For WMoO6 (Imma), I determine with optB88-vdW calculations in CP2K 2026.2 the pressure at which the volume per atom comes to 13.993 Å³ within 0.030 Å³. Only the settings 0, 2, 4 and 6 GPa could be computed, so the answer has to be chosen from among them.

The initial run at 0 GPa gives a value of 14.194 Å³. At this point my result was too high. It is known that pressure lowers the volume per atom, so the next setting I chose was 4 GPa, and it yielded 13.813 Å³. A straight line through the last two runs reaches the target at about 2.1 GPa. The nearest available setting is 2 GPa, which gives 13.990 Å³. This matches the target of 13.993 Å³ within the tolerance, so I stopped the search after three runs.